For NaNdMgHg (F-43m), the goal is a transverse strain of -0.79 % within 0.08 %, and PBEsol calculations in VASP are used to find the strain along [001] under uniaxial stress that achieves it. Only the settings -2, -1, +1 and +2 % were available for the calculations, and any answer must be drawn from them.

Starting at +1 %, the calculation returns -0.43 %. The value so far was too high. Because a crystal that is stretched in one direction usually shrinks across it, the next run used +2 %, which gave -0.84 %. The value is therefore acceptable, and the search concludes after two runs in total. Interpolated between the calculated settings, the point giving exactly -0.79 % lies at about +1.88 %.